**Which pressure gives ZnO (rock salt) the maximum zone-centre phonon frequency without LO shift I want**

At which pressure does the maximum zone-centre phonon frequency without LO shift of ZnO (rock salt) reach 265.23 cm⁻¹, within 3.00 cm⁻¹? I answered this with PET-OMAD-S calculations in UPET. Runs are possible at 0, 3, 6 and 12 GPa and at no other settings.

The first run, at 0 GPa, gives 248.94 cm⁻¹. The next run uses 6 GPa and gives 278.21 cm⁻¹. I chose it because the first run, made at the extreme setting, gave a result that was too low, so only settings on one side were left. A straight line through the last two runs reaches the target at about 3.3 GPa. The nearest setting available is 3 GPa, which gives 266.34 cm⁻¹. The target of 265.23 cm⁻¹ is met within the tolerance, and the search stops.